We search for the biaxial strain in the (001) plane that brings the band gap of Ge4Se3S (Pm) to 0.620 eV, allowing 0.020 eV, using WC in PySCF 2.15.1. Before these calculations, all structures were relaxed with a different method, rev-vdW-DF2. We can run the calculation at -1, -0.5, 0, +0.5 and +1 %, but not at any other setting.

The first run, at −1 %, gives 0.507 eV. Run one was made at the edge of the available settings. Its value was too low, which leaves settings on one side only. Setting −0.5 % comes next and gives 0.608 eV. That meets the target of 0.620 eV within the tolerance. The search ends after two runs.